Selecting a crystal by mean nearest-neighbour distance from crystals of space group I4mm

Among 9 crystals of space group I4mm, one with a mean nearest-neighbour distance of 2.600 Å, within 0.020 Å, was sought by calculating candidates in sequence with MACE and MACE-MPA-0. The following table gives the known mean atomic mass for every candidate.

| candidate | mean atomic mass (u) |
|---|---|
| Pd4SiGe3 | 84.0 |
| La3YCl4O4 | 59.3 |
| HfGaNi2As | 88.1 |
| Ta3MoSi4Ge4 | 86.8 |
| LaYMgO4 | 45.2 |
| MoSiGe | 65.6 |
| Ca4BiPO | 59.5 |
| Ba4Zr2HfTiO12 | 57.5 |
| SmYCuO4 | 52.4 |

In earlier results for crystals of space group I4mm, those with a higher mean atomic mass mostly had a larger mean nearest-neighbour distance. I relied on this when choosing the next candidate.

1. A first calculation for MoSiGe gave 2.621 Å.
2. This is too high, so I turned to a crystal with a lower mean atomic mass: Ca4BiPO, whose mean atomic mass is 59.5 u. It gave 2.594 Å.

This crystal is the one that was sought, and the search ended after two runs.